The task is to find, among 9 crystals that contain arsenic, a crystal with an effective electron mass of 0.302 mₑ to within 0.010 mₑ. Each candidate is calculated in turn with PBEsol in VASP. Values of the minimum direct gap from earlier calculations are available for all candidates and appear in the table that follows.

```
candidate	structure	minimum direct gap (eV)
Sr3AsCl3	Pm-3m	1.48
GaBSbAs	R3m	0.78
Ga5As3P2	R3m	0.83
VZn2AsO7	C2/m	2.48
Al3As3N8	Pm	1.07
BaCaAsI	Pmm2	0.94
Sn2AsP	R3m	0.94
Al5SbAs4	R3m	0.71
Ga3As2P	Pmm2	0.81
```

Earlier results for crystals that contain arsenic show that those with a larger minimum direct gap mostly have a larger effective electron mass, and this guided the choice of candidates. The first candidate is VZn2AsO7, whose effective electron mass comes out as 2.580 mₑ. The value exceeds the target, so the next candidate has a smaller minimum direct gap. This is Ga5As3P2, with 0.83 eV, and it gives 0.059 mₑ. This is too low, so a crystal with a larger minimum direct gap comes next: BaCaAsI, whose minimum direct gap is 0.94 eV. It gives 0.311 mₑ. This is the crystal that was sought, and the search ends here.